The following runs, performed with PBEsol in VASP, seek the pressure that brings the Grüneisen parameter of Al (fcc) to 1.936, with a tolerance of 0.010. Calculations are available only at the following settings: 0, 2.5, 5 and 10 GPa.

The initial setting is 0 GPa, and the corresponding result is 2.027.

At the extreme setting used first, the value was too high. This leaves only the settings on one side to be tried. The run at 5 GPa gives 1.861.

A linear estimate based on the last two results places the target near 2.7 GPa. The closest setting that can be used is 2.5 GPa, and it yields 1.932.

This lies within the tolerance around the target of 1.936, and the search ends after three runs.